### Finding a target band gap among crystals that contain tin

Search among 13 crystals that contain tin for a band gap of 0.5 eV, within 0.1 eV. Each band gap is calculated separately, with PBEsol in ABINIT. The crystal structures were relaxed beforehand with a different method, PBE. The mean atomic mass is known for all of them. It is listed below.

```json
[
  {"candidate": "GeSn2Te2Se", "structure": "P-3m1", "mean atomic mass (u)": 107},
  {"candidate": "SnS2", "structure": "Pa-3", "mean atomic mass (u)": 61},
  {"candidate": "SnPb3Se4", "structure": "P4/mmm", "mean atomic mass (u)": 132},
  {"candidate": "SrSnPb2", "structure": "P4/mmm", "mean atomic mass (u)": 155},
  {"candidate": "Cs2SnCl6", "structure": "Fm-3m", "mean atomic mass (u)": 66},
  {"candidate": "Si3Ge4Sn", "structure": "Amm2", "mean atomic mass (u)": 62},
  {"candidate": "SnSiO4", "structure": "F-43m", "mean atomic mass (u)": 35},
  {"candidate": "SnO2", "structure": "Pa-3", "mean atomic mass (u)": 50},
  {"candidate": "SnO2", "structure": "P3_221", "mean atomic mass (u)": 50},
  {"candidate": "SnSe2", "structure": "Pa-3", "mean atomic mass (u)": 92},
  {"candidate": "Hf3SnO8", "structure": "P-43m", "mean atomic mass (u)": 65},
  {"candidate": "Ge3SnO8", "structure": "C2/m", "mean atomic mass (u)": 39},
  {"candidate": "Ba2TiSnO6", "structure": "P4/mmm", "mean atomic mass (u)": 54}
]
```

Earlier results for crystals that contain tin show a trend. Those with a higher mean atomic mass mostly have a smaller band gap. This guides the choice.

SnS2 is calculated first. It gives 0.0 eV.

Too low. Next comes a crystal with a lower mean atomic mass, SnO2 (Pa-3) (50 u). Result: 0.5 eV.

The result is within the tolerance. The search ends with this crystal.